Which of 11 crystals that contain antimony has a shear modulus of 28.2 GPa, within 1.0 GPa? We calculate the shear modulus for one candidate at a time with MACE-MPA-0 in MACE.

From earlier calculations, the mean nearest-neighbour distance of every candidate is already known:

```
candidate           mean nearest-neighbour distance (Å)
Be2GeSnSb4 (I-4)                                   2.54
AlInSbN (R3m)                                      2.17
AlGa7Sb3As5 (Cm)                                   2.52
Li2TaSbO6 (R3)                                     1.99
FeNiSb (P-62m)                                     2.54
In4SbAs3 (P-43m)                                   2.72
In2CuSbSe2 (I-4m2)                                 2.61
GaIn5SbAs4P (Pm)                                   2.63
In5Sb2As2P (Cm)                                    2.68
Ga4BiSb3 (Pmm2)                                    2.69
Mn2AlSb (P2_1)                                     2.54
```

The search draws on earlier results for crystals that contain antimony, which show that a larger mean nearest-neighbour distance mostly comes with a lower shear modulus.

The first candidate is Li2TaSbO6, with a shear modulus of 92.9 GPa. This is too high, so the next candidate has a larger mean nearest-neighbour distance: GaIn5SbAs4P, at 2.63 Å. It gives 21.1 GPa. Since the value is too low, the next choice is Be2GeSnSb4, with a smaller mean nearest-neighbour distance of 2.54 Å. The calculation returns 24.7 GPa. A straight line through the last two results puts the target at a mean nearest-neighbour distance of about 2.45 Å. Of the remaining candidates, AlGa7Sb3As5 comes nearest (2.52 Å) and gives 27.7 GPa. This meets the target of 28.2 GPa, and the search stops after four runs.